## Search among crystals of space group P2_1/c for a chosen density

The target is a density of 5.41 g/cm³, with a tolerance of 0.10 g/cm³. The candidates are 9 crystals of space group P2_1/c. The density comes from PBE calculations in VASP 6.6.1, one crystal at a time. The table below gives the known mean atomic mass of every candidate.

| candidate | mean atomic mass (u) |
|---|---|
| Si | 28.1 |
| Na | 23.0 |
| CdSe4 | 85.7 |
| La2O3 | 65.2 |
| GaO2 | 33.9 |
| TiO2 | 26.6 |
| HfO2 | 70.2 |
| LiCl | 21.2 |
| ZrO2 | 41.1 |

Earlier data on crystals of space group P2_1/c link the mean atomic mass to the density. A higher mean atomic mass there mostly means a higher density. This directs the search.

1. Starting with ZrO2 gives 5.68 g/cm³.
2. The result is above the target. The next candidate should have a lower mean atomic mass. GaO2, at 33.9 u, gives 5.37 g/cm³.

The crystal meets the target. No further candidates are needed.